This memo covers a search through 11 crystals of space group Pmm2 for a shear modulus of 40.1 GPa, with a tolerance of 1.0 GPa. I run EAM calculations in LAMMPS on one candidate at a time.

The candidates and their mean nearest-neighbour distances, taken from earlier calculations, are listed below.

\begin{tabular}{lr}
\hline
candidate & mean nearest-neighbour distance (Å) \\
\hline
Fe2Ni2AuPt3 & 2.577 \\
NiPd2Pt & 2.641 \\
Fe3CoNi5Pt3 & 2.539 \\
Ag7Pd & 2.834 \\
FeNi6Pt & 2.464 \\
Fe2PdPt & 2.561 \\
Fe3Co2Ni7 & 2.502 \\
Fe2CoPt & 2.554 \\
Fe2NiPd & 2.559 \\
Ni2PdPt & 2.563 \\
CoAg3 & 2.778 \\
\hline
\end{tabular}

Earlier results for crystals of space group Pmm2 show that those with a larger mean nearest-neighbour distance mostly have a lower shear modulus. This relation guides the choice among the candidates.

The first calculation, for Ag7Pd, gives a shear modulus of 32.5 GPa. Since the result is below the target, I picked a crystal with a smaller mean nearest-neighbour distance: CoAg3, at 2.778 Å. It gives 40.0 GPa. The result meets the target value 40.1 GPa, so this is the crystal I was looking for.